Which of 9 crystals that contain cadmium has an electron–phonon coupling constant of 0.459, within 0.010? The electron–phonon coupling constant is calculated for one candidate at a time with PBEsol in the unnamed code.

For each candidate, the Fermi velocity is already known from previous calculations and is listed below.

```
candidate             mean Fermi velocity (×10⁵ m/s)
BaCd (CsCl type)                               6.327
CdAg2Au (P-3m1)                               11.368
SrCdSi (P-6m2)                                 4.334
CdPt (P4/mmm)                                 10.193
Mg2Cd (antifluorite)                           9.425
TiCd (P4/nmm)                                  3.581
InCd2N (R-3m)                                  5.174
SrCdGe (P-6m2)                                 4.182
CaCd (CsCl type)                               7.046
```

Among crystals that contain cadmium, a higher Fermi velocity has mostly gone with a smaller electron–phonon coupling constant in earlier results. This trend guides the choice of candidates.

The search begins with CaCd, which gives 0.329.

The result is below the target. The search therefore moves to a crystal with a lower Fermi velocity, SrCdSi (4.334 ×10⁵ m/s), which gives 0.453.

With this result inside the tolerance, the crystal is identified, and the workflow stops after two runs.